Among 13 crystals of space group P3m1 that contain iodine, I look for one whose band gap is 0.83 eV within 0.08 eV. Each candidate gets its own rVV10 calculation in the unnamed plane-wave code. From earlier calculations I already have the mean nearest-neighbour distance for every candidate:

| candidate | mean nearest-neighbour distance (Å) |
|---|---|
| Ga2PI | 2.63 |
| Ge3I5Br | 3.02 |
| SbTeI | 3.11 |
| PTeI | 2.85 |
| CdI2 | 3.04 |
| Ga2SbI | 2.80 |
| Pb3I5Br | 3.24 |
| PbI2 | 3.28 |
| AsTeI | 2.94 |
| Ga2IN | 2.53 |
| Ga2BiI | 2.82 |
| Sn3I5Br | 3.19 |
| BiTeI | 3.17 |

I choose the next candidate using a trend seen earlier for crystals of space group P3m1 that contain iodine: where the mean nearest-neighbour distance is larger, the band gap is mostly larger as well.

I start with PTeI, which gives 0.71 eV. The result is below the target. Next is AsTeI, with a larger mean nearest-neighbour distance of 2.94 Å, which gives 0.88 eV. With this crystal the search is complete after two runs.